Goal: a minimum direct gap of 1.13 eV, within 0.20 eV, among 10 crystals of space group C2. Method r2SCAN, program VASP, one crystal per run. Structures relaxed beforehand with PBEsol. Table of candidates with mean atomic mass, known in advance:

| candidate | mean atomic mass (u) |
|---|---|
| BaTi2O5 | 39.1 |
| Ti2SnO6 | 34.5 |
| Ti2SiO6 | 24.4 |
| ZrSi3O8 | 25.3 |
| Ti2GeO6 | 29.4 |
| Zr2HfO6 | 50.8 |
| ZrHfSn2Se8 | 94.9 |
| In2Au2S3O3 | 76.8 |
| LaYSi2O7 | 36.0 |
| Li4YTaO6 | 32.8 |

Guide for the search: in earlier results for crystals of space group C2, minimum direct gap mostly falls as mean atomic mass rises, a higher mean atomic mass going with a smaller minimum direct gap.

The first candidate, ZrSi3O8, gives 5.85 eV. Above target, so higher mean atomic mass next: ZrHfSn2Se8, mean atomic mass 94.9 u, gives 1.17 eV. That meets the target of 1.13 eV, so this crystal is the one looked for. Stopped after two runs.